### Finding the biaxial strain in the (001) plane that gives Tl3GeF7 (P4/mbm) its target mean nearest-neighbour distance

At which biaxial strain in the (001) plane does the mean nearest-neighbour distance of Tl3GeF7 (P4/mbm) hit 2.1762 Å, within 0.0004 Å? We find out by running PET-MAD-S 1.6 calculations in UPET. Keep in mind that the calculations can only be done at -1.6, -0.8, 0, +0.8 and +1.6 %.

At 0 %, the first result is 2.1745 Å. So far the result is too low. We know that stretching a crystal usually moves its atoms apart, so that points to +0.8 % as the next setting. It gives 2.1751 Å. A linear estimate from the last two points puts the target near +2.27 %, so we run the closest setting, +1.6 %, and get 2.1760 Å. Good enough: it is inside the tolerance band around 2.1762 Å, so no further runs are needed.

For reference, here are all the runs described above, in the order they were made:

| strain (%) | mean nearest-neighbour distance (Å) |
|---|---|
| 0 | 2.1745 |
| 0.8 | 2.1751 |
| 1.6 | 2.1760 |